For MgZnO2 (R-3m), the biaxial strain in the (0001) plane was sought at which the minimum direct gap equals 2.867 eV, within 0.020 eV. The answer was obtained from PBE calculations in FLEUR MaX-R8.1. The calculations were done on structures that had previously been relaxed with PBEsol. Runs can only be carried out at the following settings: -2.4, -1.2, 0, +1.2 and +2.4 %.

The first run, at 0 %, gave 2.992 eV. Too high a value was obtained, and one run does not show which way to go. A second run at +2.4 % gave 2.818 eV. By a linear estimate through the last two runs, about +1.7 % would be needed. At +1.2 %, the nearest setting available, 2.908 eV was obtained. The search ended without a suitable setting. The results for +1.2 % and +2.4 %, which are neighbours among the available settings, enclose the target of 2.867 eV, yet both lie outside the tolerance. +1.2 % comes closest, at 2.908 eV, and linear interpolation between the two gives about +1.7 % for the target.